The aim is to find the biaxial strain in the (100) plane at which HfNbC2 (P4/mmm) has a maximum zone-centre phonon frequency without LO shift of 642 cm⁻¹, within 4 cm⁻¹. Each run is a PBE calculation in SIESTA 5.4.2. No settings other than -1.6, -0.8, 0, +0.8 and +1.6 % can be run.

Run 1, at 0 %: 613 cm⁻¹. This is below the target. One run does not show which way to go, so a second run is made at -0.8 %. It gives 644 cm⁻¹. That meets the target of 642 cm⁻¹. Search complete. Between the runs, an interpolation puts exactly 642 cm⁻¹ at about -0.748 %.